The task: find the pressure at which FeCoNi2 (R3m) has a volume per atom of 11.067 Å³, to within 0.020 Å³. We compute with EAM in LAMMPS. The set of possible settings consists of 0, 1.5, 3 and 6 GPa and nothing in between.

The search begins at 0 GPa, which gives 11.290 Å³. We know that pressure lowers the volume per atom. With the current value too high, this points to 1.5 GPa, which yields 11.169 Å³. The last two runs, joined by a straight line, reach the target near 2.8 GPa. The run at 3 GPa, the nearest setting, returns 11.054 Å³. With this run the target 11.067 Å³ is met within the tolerance. The search is complete after three runs.